The question was which of 12 films with (11-20) faces has a surface energy of 1.44 J/m², within 0.04 J/m². I calculated the surface energy one candidate at a time with LDA in VASP 6.6.1. The table below collects the mean nearest-neighbour distance of the candidates from earlier calculations.

```
candidate         crystal structure    film  mean nearest-neighbour distance (Å)
HgZnTe2(11-20)                  R3m   6.6 Å                               2.6177
NaFeO2(11-20)                  R-3m   5.7 Å                               1.9515
SrAgAs(11-20)              P6_3/mmc   4.4 Å                               2.6996
GaInSb2(11-20)                 P3m1   6.6 Å                               2.6627
Al2AsP(11-20)                   R3m   9.9 Å                               2.3560
InAlN2(11-20)                  P3m1   6.6 Å                               1.8900
MgZn2O3(11-20)                 P3m1   8.0 Å                               1.8971
In2SbP(11-20)                  P3m1   6.5 Å                               2.5802
Li2NbBiO6(11-20)                R-3  10.3 Å                               1.9265
MgZnO2(11-20)                   R3m   4.8 Å                               1.8736
CdHgAsI(11-20)                  R3m   4.4 Å                               2.5878
Ga3As2N(11-20)                 P3m1   5.6 Å                               2.1586
```

To choose, I relied on what earlier results show for films with (11-20) faces: where the mean nearest-neighbour distance is larger, the surface energy is mostly lower.

First up was CdHgAsI(11-20), with a result of 0.19 J/m². The value was below the target. Going to a smaller mean nearest-neighbour distance meant MgZnO2(11-20), at 1.8736 Å, which gave 1.45 J/m². That puts it within the tolerance, so I stopped the search with this crystal.